The aim was to find which of 9 sheets that contain zinc had an ionisation energy of 7.47 eV, within 0.10 eV. The ionisation energy was calculated with PBEsol in GPAW for one candidate at a time. The table below gives the band gap of every candidate, as known from previous calculations.

```
candidate	band gap (eV)
ZnGa2S4	1.1
ZnTeO4	2.1
ZnTe	0.9
ZnGeI4	1.6
ZnSiBr6	2.4
MgZnBr4	3.5
ZnGa2Se4	0.4
ZnGeBr6	1.5
Mg2ZnCl6	4.9
```

Earlier results for sheets that contain zinc showed that those with a larger band gap mostly had a higher ionisation energy, and this guided the choice of candidates.

The first candidate was ZnSiBr6, whose ionisation energy came out as 6.75 eV. To raise the result, a candidate with a larger band gap was selected, namely MgZnBr4 (3.5 eV). It gave 7.12 eV. By a linear estimate from the two latest results, the target corresponds to a band gap of about 4.5 eV. The closest remaining candidate, Mg2ZnCl6 at 4.9 eV, yielded 7.87 eV. After three runs, the search was closed without a result. The rule that guided it, applied to the values already obtained, called for a band gap between 3.5 eV and 4.9 eV. No candidate that remained untried fell within these bounds, and the nearest value found was 7.12 eV, for MgZnBr4.